Using GPAW 26.7.0 with PBE, runs at several values of the biaxial strain in its plane are made until the minimum direct gap of InSe (single layer) is within 0.01 eV of 1.36 eV. Runs are available only at the following settings: -0.5, 0, +0.5 and +1 %.

A first run at 0 % yields 1.52 eV. The value is above the target, and a single run cannot tell the direction. A second run at +0.5 % gives 1.44 eV. A linear estimate based on the last two runs suggests +1.00 %. Since +1 % is the nearest setting available, that is where the next run goes. It gives 1.36 eV. This is close enough to 1.36 eV, so no further runs are needed.